**Crystals of space group P4/mmm: search by maximum zone-centre phonon frequency without LO shift**

Among 11 crystals of space group P4/mmm, a crystal is sought whose maximum zone-centre phonon frequency without LO shift is 387 cm⁻¹ ± 20 cm⁻¹. Candidates are calculated one by one with MACE-MPA-0 in MACE. Known volume per atom of the candidates (earlier calculations):

| candidate | volume per atom (Å³) |
|---|---|
| Co4Ni5Mo3 | 11.76 |
| Mg2ZnPd | 16.74 |
| HfTi2Ge3O9 | 12.70 |
| K2TaBiO6 | 14.29 |
| PdIr | 14.70 |
| Eu2TeS | 30.50 |
| HfGe2SnO6 | 13.58 |
| Ca2ScAuO4 | 14.12 |
| InSb2BrO4 | 16.04 |
| Ba2SrRu3O9 | 13.14 |
| Mg4PbSb2P2 | 27.36 |

Among crystals of space group P4/mmm, a larger volume per atom has in earlier results mostly gone with a lower maximum zone-centre phonon frequency without LO shift. The choice of candidates follows this rule.

The first run, on HfGe2SnO6, yields 805 cm⁻¹.

Too high. Next: Mg4PbSb2P2, with a larger volume per atom (27.36 Å³). Result: 380 cm⁻¹.

The tolerance is met, and this crystal is the one looked for. The search took two runs.